Problem: find the pressure at which the volume per atom of ZrSiS4 (I4_1/amd) reaches 19.92 Å³ within 0.04 Å³. The volume per atom is calculated with PBEsol in VASP. The set of permitted settings is restricted to 0, 1, 2 and 4 GPa.

The search begins at 0 GPa, where the value obtained is 20.78 Å³. The setting 1 GPa is chosen next, since the value so far is too high and pressure lowers the volume per atom. The calculation at 1 GPa gives 20.55 Å³.

The linear estimate based on the last two runs is 3.7 GPa. At 4 GPa, the nearest setting available, the result is 19.93 Å³. With this result the target of 19.92 Å³ is reached within the tolerance, and the search stops.